Screening crystals that contain aluminium for a target mean nearest-neighbour distance

Goal: a mean nearest-neighbour distance of 2.6608 Å, within 0.0300 Å, among 12 crystals that contain aluminium. Method PBE, program VASP 6.6.1, one crystal per run.

Known mean atomic mass for all candidates:

\begin{tabular}{lrr}
\hline
candidate & structure & mean atomic mass (u) \\
\hline
AlGaSbN & Pc & 58.1 \\
Nb3Al3Ru2 & Pmm2 & 70.2 \\
Al5InAsP5 & R3 & 40.0 \\
AlCu2Ru & P4/mmm & 63.8 \\
AlInSbN & R3m & 69.4 \\
Rb6AlGaO6 & Cm & 50.4 \\
Sm2TiAlO6 & R-3 & 47.2 \\
LaYAlGaO6 & R3 & 42.1 \\
CaAl2GaAs & P3m1 & 47.7 \\
Al3AsN2 & P3m1 & 30.6 \\
Al5InP3N3 & P3m1 & 32.1 \\
Al2CoCu2 & R3m & 48.0 \\
\hline
\end{tabular}

Previous results for crystals that contain aluminium: higher mean atomic mass, mostly larger mean nearest-neighbour distance. Used to order the candidates.

Began with Al5InP3N3, which gives 2.0919 Å. Below target, so higher mean atomic mass next: AlCu2Ru, mean atomic mass 63.8 u, gives 2.5589 Å. This is too low, so the next candidate has a higher mean atomic mass: AlInSbN, with 69.4 u. It gives 2.1747 Å. AlInSbN moved the result away from the target, against the rule of thumb. Mean atomic mass does not decide alone. Search continues. To bring the result up, Nb3Al3Ru2 is calculated next, with a higher mean atomic mass of 70.2 u. It gives 2.6678 Å. That meets the target of 2.6608 Å, so this crystal is the one looked for. Stopped after four runs.